Which of 12 crystals of space group P3m1 that contain tin has an elastic constant C11 of 103.9 GPa, within 10.0 GPa? The elastic constant C11 is calculated for one candidate at a time, with GFN1-xTB in tblite.

We start from earlier calculations. They give the following mean nearest-neighbour distance for the candidates.

\begin{tabular}{lr}
\hline
candidate & mean nearest-neighbour distance (Å) \\
\hline
Ge5Sn7 & 2.62 \\
Ge5Sn2C & 2.38 \\
Si5SnC6 & 1.93 \\
Si2Ge4SnPb & 2.51 \\
Ge3Sn4Pb & 2.65 \\
SiGeSn2 & 2.58 \\
Si4Ge3Sn5 & 2.52 \\
Ge4SnC3 & 1.98 \\
Si3SnC4 & 1.93 \\
Si4Ge7Sn & 2.48 \\
Si8Ge3Sn & 2.44 \\
Si4SnC5 & 1.93 \\
\hline
\end{tabular}

We can use a trend here. Earlier results for crystals of space group P3m1 that contain tin show that the elastic constant C11 is mostly lower where the mean nearest-neighbour distance is larger. This points to the next candidate.

First up: Ge3Sn4Pb, with an elastic constant C11 of 80.8 GPa. That is too low. So a crystal with a smaller mean nearest-neighbour distance comes next: Ge5Sn7, whose mean nearest-neighbour distance is 2.62 Å. It gives 66.5 GPa. The result for Ge5Sn7 moved away from the target. The rule of thumb failed here. Mean nearest-neighbour distance is not all that counts. The search goes on. Since the result lies below the target, we turn to a crystal with a smaller mean nearest-neighbour distance, namely Si4Ge3Sn5 at 2.52 Å. It gives 86.6 GPa. Linear estimate: mean nearest-neighbour distance near 2.43 Å. Of the remaining crystals, Si8Ge3Sn is closest (2.44 Å). The calculation gives 122.2 GPa. Draw a straight line through the last two results. It reaches the target near a mean nearest-neighbour distance of 2.48 Å. The closest remaining candidate is Si4Ge7Sn (2.48 Å), which gives 103.2 GPa. This is within the tolerance. It is the crystal we were looking for.